Calculations with PBEsol in CP2K are made one candidate at a time to find which of 11 crystals that contain bromine has a volume per atom of 25.17 Å³, within 0.70 Å³.

Each candidate is listed below with its mean atomic mass, which is already known.

| candidate | structure | mean atomic mass (u) |
|---|---|---|
| Ni2BrN | P-6m2 | 52.82 |
| K2CuBiBr6 | Fm-3m | 83.01 |
| SrCa2AsBr3 | P4/mmm | 68.92 |
| In3IBr2 | P-6m2 | 105.19 |
| KHBr2 | I4/mcm | 49.98 |
| KBrO3 | R3m | 33.40 |
| Rb2InAgBr6 | Fm-3m | 87.30 |
| TlHgBr3 | cubic perovskite | 128.94 |
| SrMgBr4 | P4/mmm | 71.92 |
| RbAgBr2 | P-3m1 | 88.29 |
| Bi4AsBrO4 | C2/m | 105.47 |

Among crystals that contain bromine, those with a higher mean atomic mass have mostly had a larger volume per atom in earlier results, and the search uses this as a guide.

1. The search starts with SrCa2AsBr3, which gives 30.86 Å³.
2. Since the value exceeds the target, a crystal with a lower mean atomic mass is chosen next. This is KHBr2, at 49.98 u, which gives 27.50 Å³.
3. Drawing a straight line through the two latest results gives a mean atomic mass of roughly 36.85 u. Among the candidates left, KBrO3 (33.40 u) is closest and gives 16.96 Å³.

Outcome of the screening: no match. Expected range of mean atomic mass, from the results and the search rule: 33.40 u to 49.98 u. Untried candidates in that range: none. Closest computed value: 27.50 Å³, for KHBr2.